# Screening crystals that contain cadmium for a target shear modulus

I looked for a shear modulus of 14.88 GPa, within 1.00 GPa, among 13 crystals that contain cadmium. Each candidate was calculated in turn, using MACE-MPA-0 in MACE 0.3.16. These are the volumes per atom from earlier calculations, one per candidate.

| candidate | volume per atom (Å³) |
|---|---|
| Mg3Cd3SeS5 (P31m) | 25.36 |
| Cd2HgO3 (R-3m) | 15.84 |
| Ca3Cd8 (Im-3m) | 26.34 |
| CdSnN2 (R3m) | 16.27 |
| AlInCdO4 (R3m) | 12.69 |
| CdGeN2 (R3m) | 14.10 |
| ZnCdSi2O6 (Cm) | 10.02 |
| CaCd3C4O12 (P-1) | 12.53 |
| Cd7Se5S2 (R-3m) | 22.85 |
| LiLaCdP2 (Pmmm) | 20.27 |
| EuZnCdP2 (P3m1) | 21.73 |
| ZnCdCu2O4 (Cm) | 13.09 |
| Zn3CdO4 (Pm-3m) | 11.18 |

Among crystals that contain cadmium, a larger volume per atom mostly goes with a lower shear modulus. That guides the choice here.

First up was AlInCdO4. The result was 42.13 GPa. Too high. Next was LiLaCdP2, with a larger volume per atom of 20.27 Å³. The result was 26.52 GPa. A straight line through the last two results puts the target at a volume per atom of about 25.92 Å³. Of those left, Ca3Cd8 comes nearest, at 26.34 Å³. It gave 15.71 GPa. This one fits, so I stopped here.